From a set of 12 crystals that contain antimony, a crystal with a volume per atom of 27.53 Å³ is sought, with a tolerance of 0.60 Å³. The volume per atom is computed for one candidate at a time using r2SCAN+D3(BJ) in VASP. The following table lists the candidates and their known mean atomic mass.

```
candidate,structure,mean atomic mass (u)
Bi5SbTe8S,Cm,147.97
BiSb3Te2Se4,Cm,114.53
CuSbP2Se6,C2,72.11
LiAg2Sb,Heusler,86.11
Bi5SbTe7Se2,P3m1,147.85
Mg3Sb2,P-3m1,63.29
Al3InSb4,P-43m,85.35
TaNbSb2C4,P3m1,70.68
Sb2Se3,Pnma,96.09
BiSb5Te9,Cm,131.08
Bi2Sb2Te5Se,C2/m,137.85
Sb4Te5Se,Cm,120.40
```

The selection of candidates is guided by earlier results for crystals that contain antimony, in which a higher mean atomic mass mostly goes with a larger volume per atom. Starting with Sb4Te5Se, the result obtained is 31.79 Å³. Being above the target, this result points to a crystal with a lower mean atomic mass. LiAg2Sb, whose mean atomic mass is 86.11 u, gives 18.43 Å³. On a linear estimate from the last two results, the target corresponds to a mean atomic mass of about 109.47 u. The candidate nearest to this is BiSb3Te2Se4, at 114.53 u, and the calculation gives 29.42 Å³. The value lies above the target. The search therefore moves to Sb2Se3, whose mean atomic mass of 96.09 u is lower, and obtains 27.58 Å³. This crystal is therefore the one sought, and the search ends after four runs.